Determination of the biaxial strain in the (010) plane at which Sc4AlInFe2 (Pmmm) attains a target volume per atom

For Sc4AlInFe2 (Pmmm), the biaxial strain in the (010) plane giving a volume per atom of 17.833 Å³, with a tolerance of 0.060 Å³, was searched for. The calculations were carried out at the PBE level using VASP 6.6.1. Calculations can be performed only at the following settings: -2.4, -1.2, 0, +1.2 and +2.4 %.

Initially, 0 % was used, and 18.116 Å³ was obtained. So far the result is too high. It is known that stretching a crystal usually gives it more volume. Accordingly, -1.2 % is chosen as the next setting, and 17.830 Å³ is obtained. This lies within the tolerance, and the search is ended.